Selection of a crystal by change in volume per atom from point defects in crystals that contain cadmium

This search looked for a crystal among 14 point defects in crystals that contain cadmium whose change in volume per atom came to -1.55 % within 0.20 %, calculating each candidate in turn with HSE06 in the unnamed code.

The distance to the site's neighbours of each candidate was known from earlier calculations and is listed in the table below.

<table>
<tr><th>candidate</th><th>crystal structure</th><th>defect</th><th>mean distance to neighbours (Å)</th></tr>
<tr><td>CdS</td><td>zinc blende</td><td>Ca-doped, cell of 32 atoms</td><td>2.6906</td></tr>
<tr><td>Cd5S4O</td><td>I-4m2</td><td>Te-doped, cell of 30 atoms</td><td>2.7617</td></tr>
<tr><td>Cd3Hg2SeS4</td><td>I-4m2</td><td>Zn-doped, cell of 30 atoms</td><td>2.3791</td></tr>
<tr><td>CdAg2GeTe2Se2</td><td>C2</td><td>Mg-doped, cell of 32 atoms</td><td>2.7040</td></tr>
<tr><td>Cd2SnO4</td><td>Pbam</td><td>Ge-doped, cell of 28 atoms</td><td>1.9454</td></tr>
<tr><td>CdP2</td><td>Pna2_1</td><td>Zn-doped, cell of 24 atoms</td><td>2.4637</td></tr>
<tr><td>Zn4CdTe4Se</td><td>Imm2</td><td>Sb-doped, cell of 50 atoms</td><td>2.9724</td></tr>
<tr><td>CdGeAs2</td><td>I-42d</td><td>Ag-doped, cell of 40 atoms</td><td>2.5776</td></tr>
<tr><td>In4CdP4S</td><td>R3m</td><td>Al-doped, cell of 40 atoms</td><td>2.4127</td></tr>
<tr><td>AlCdBiTe</td><td>R3m</td><td>P-doped, cell of 28 atoms</td><td>2.4663</td></tr>
<tr><td>In2CdO4</td><td>spinel</td><td>Ga-doped, cell of 56 atoms</td><td>2.0341</td></tr>
<tr><td>CdSe</td><td>rock salt</td><td>Br-doped, cell of 32 atoms</td><td>2.9696</td></tr>
<tr><td>CdAg2SiS4</td><td>Pmn2_1</td><td>Sb-doped, cell of 32 atoms</td><td>2.4833</td></tr>
<tr><td>Ga4CdSb4Se</td><td>R3m</td><td>Te-doped, cell of 30 atoms</td><td>2.7673</td></tr>
</table>

Since earlier results for point defects in crystals that contain cadmium had mostly paired a larger distance to the site's neighbours with a larger change in volume per atom, this relation was used to pick the next candidate. Calculation began with Sb-doped Zn4CdTe4Se, whose change in volume per atom came out at 0.94 %. A result that high called for a smaller distance to the site's neighbours. The next candidate, Ag-doped CdGeAs2, with a distance to the site's neighbours of 2.5776 Å, gave -0.50 %. Following a straight line through the two latest results, the target lay at a distance to the site's neighbours of about 2.2897 Å. Zn-doped Cd3Hg2SeS4, at 2.3791 Å, was the nearest of those left and gave -1.62 %. With this result, the crystal that had been sought was found after three runs.